## Density of CdPbTeSe (R3m) versus strain along [11-20] under uniaxial stress: search for a target value

The aim is to find the strain along [11-20] under uniaxial stress at which the density of CdPbTeSe (R3m) reaches 7.70 g/cm³, within 0.01 g/cm³. Calculations with r2SCAN in VASP are used. The available settings are limited to -3, -1.5, 0, +1.5 and +3 %.

We start at 0 % and obtain 7.62 g/cm³.

Because stretching a crystal usually lowers its density, a value that is too low points to the next setting, -1.5 %. It gives 7.66 g/cm³.

The last two runs, joined by a straight line, point to about -3.0 %. The nearest setting, -3 %, gives 7.69 g/cm³.

This is within tolerance of the target, 7.70 g/cm³, and the search ends after three runs.